The question is which of 12 films that contain tellurium reaches an ionisation energy of 4.03 eV, within 0.06 eV. We answer it by calculating one candidate after the other with r2SCAN in VASP. We did not relax the structures with the same method: that step had already been done with PBEsol. Earlier calculations give the following values of band gap for the candidates.

```json
[
  {"candidate": "CaTe(001)", "crystal structure": "rock salt", "film": "9.4 Å", "band gap (eV)": 2.1},
  {"candidate": "SnTe(001)", "crystal structure": "rock salt", "film": "18.9 Å", "band gap (eV)": 0.4},
  {"candidate": "BiSbTe2S(010)", "crystal structure": "Pm", "film": "14.7 Å", "band gap (eV)": 0.7},
  {"candidate": "CdPb3Te4(100)", "crystal structure": "C2/m", "film": "7.3 Å", "band gap (eV)": 0.6},
  {"candidate": "Pb2TeSe(11-20)", "crystal structure": "R-3m", "film": "8.9 Å", "band gap (eV)": 1.2},
  {"candidate": "CuBiTeO(100)", "crystal structure": "P4/nmm", "film": "8.0 Å", "band gap (eV)": 0.2},
  {"candidate": "ZnNiAs2Te2(100)", "crystal structure": "Pmn2_1", "film": "4.3 Å", "band gap (eV)": 0.7},
  {"candidate": "GeTe(11-20)", "crystal structure": "R3m", "film": "12.5 Å", "band gap (eV)": 0.7},
  {"candidate": "Cd2TeSe(11-20)", "crystal structure": "P3m1", "film": "8.9 Å", "band gap (eV)": 2.0},
  {"candidate": "Pb5TeSe4(110)", "crystal structure": "C2/m", "film": "8.2 Å", "band gap (eV)": 1.2},
  {"candidate": "Ge2SnTe2Se(010)", "crystal structure": "Cm", "film": "10.4 Å", "band gap (eV)": 0.5},
  {"candidate": "MgCd4Te3Se2(100)", "crystal structure": "I-4m2", "film": "9.0 Å", "band gap (eV)": 1.9}
]
```

We let earlier results for films that contain tellurium guide the choice. In those, a larger band gap mostly came with a higher ionisation energy. The search opens with Cd2TeSe(11-20). Its ionisation energy is 5.83 eV. The result is above the target. We therefore try SnTe(001), with a smaller band gap of 0.4 eV, and obtain 4.03 eV. This crystal meets the requirement, which completes the search.